Selection of a crystal by minimum direct gap from crystals that contain aluminium

The aim was to find which of 8 crystals that contain aluminium had a minimum direct gap of 2.678 eV, within 0.100 eV. The minimum direct gap was calculated with PBEsol in SIESTA, one candidate at a time. The crystal structures had been relaxed beforehand with r2SCAN. The mean atomic mass was already known for every candidate, as listed below.

| candidate | structure | mean atomic mass (u) |
|---|---|---|
| KAlGeO4 | P31c | 29 |
| Sc3Al2N5 | C2/m | 26 |
| Al5GaAs3P3 | P3m1 | 44 |
| Sc2AlGaN4 | P3m1 | 30 |
| KAlSiO4 | P31c | 23 |
| KAlSnO4 | P31c | 36 |
| Al5GaSb6 | P3m1 | 78 |
| ScAl2Ga3N6 | P-4m2 | 33 |

Earlier results for crystals that contain aluminium had shown that those with a higher mean atomic mass mostly had a smaller minimum direct gap. This guided the choice of candidates.

First, Al5GaAs3P3 was calculated, giving 1.564 eV. The value lay below the target. KAlGeO4, with a lower mean atomic mass of 29 u, was calculated next and gave 3.831 eV. From the last two results, a straight line gave a mean atomic mass of roughly 37 u for the target. KAlSnO4, with 36 u, was nearest among those left and gave 2.719 eV. This crystal was the one sought, and no further candidates were examined.